Adjusting the share of In replaced by Al to obtain a chosen volume per atom for Y2Sc3In3N8 (Pmm2)

Using UPET with PET-OMat-S, runs at several settings were made to find the share of In replaced by Al at which the volume per atom of Y2Sc3In3N8 (Pmm2) is 12.9 Å³, within 0.1 Å³. Only the settings 0, 33.3, 66.7 and 100 % were available for the runs.

Starting at 100 %, the calculation returns 11.3 Å³. A value below the target was obtained in the first run, which used a setting at one end of the range. The search is therefore continued on the one remaining side, with 33.3 %. The result is 12.4 Å³. The last two runs give a straight line that meets the target at roughly 3 %, and the run at the closest available setting, 0 %, gives 12.9 Å³. As this falls within the allowed deviation from 12.9 Å³, the search stopped here, having taken three runs in total.